Target: a formation energy of -1.1366 eV/atom ± 0.1000 eV/atom, sought among 11 crystals of space group R32. Each candidate is a separate SCAN calculation in VASP.

The candidates and their mean nearest-neighbour distances, as obtained in earlier calculations, are as follows:

```
candidate    mean nearest-neighbour distance (Å)
Al2W3Mo3                                    2.54
TaW2N3                                      2.19
TaMo2N3                                     2.19
YAlO3                                       2.00
Mg3Zn3Se4O2                                 2.26
BaZrAl2O6                                   1.99
SiO2                                        1.61
LuYAl2O6                                    1.94
TaNb2N3                                     2.23
ZrAl2PbO6                                   1.97
SrZrAl2O6                                   1.95
```

Earlier work on crystals of space group R32 suggests that their mean nearest-neighbour distances and formation energies mostly rise together, a larger mean nearest-neighbour distance going with a higher formation energy. That guided the selection here.

The search begins with TaNb2N3, whose formation energy comes out at -1.2611 eV/atom. To bring the value up, a candidate with a larger mean nearest-neighbour distance is needed. Mg3Zn3Se4O2, whose mean nearest-neighbour distance is 2.26 Å, gives -1.0736 eV/atom. This crystal meets the target within the tolerance, and the search finished after two runs.